The search looks among 15 crystals of space group P-4m2 for one with a minimum direct gap of 2.2 eV, within 0.1 eV. Candidates are calculated one by one with PBEsol in Quantum ESPRESSO. Below is the volume per atom of each candidate, taken from earlier calculations.

```
candidate  volume per atom (Å³)
Al5GaP6                  20.378
CdPbSe2                  33.048
ZnBeTe2                  24.918
NbInO4                   11.108
CdZnS2                   21.806
CdPbS2                   29.294
ScGa5N6                  11.834
YNbO4                    11.262
KLiH2S2                  19.256
Zn2SeS                   20.695
CdPbTe2                  40.150
NaLiHgTe2                30.201
CsKMgSe2                 33.292
Al3InP4                  21.548
MgZnTe2                  30.544
```

Among crystals of space group P-4m2, a larger volume per atom has mostly gone with a smaller minimum direct gap in earlier results. The search uses this to pick the next candidate.

First, CdPbSe2 is calculated: 1.0 eV. Too low, so the search moves to a smaller volume per atom. Al5GaP6, with 20.378 Å³, gives 1.4 eV. Since the value is below the target, NbInO4 is chosen for its smaller volume per atom of 11.108 Å³. Its result is 2.4 eV. Linear estimation places the target at a volume per atom near 12.962 Å³. Among the candidates left, ScGa5N6 lies nearest, at 11.834 Å³, and its result is 1.9 eV. With the value too low, the next candidate is YNbO4, with a smaller volume per atom (11.262 Å³). It yields 2.1 eV. This crystal meets the target of 2.2 eV, so the search stops here.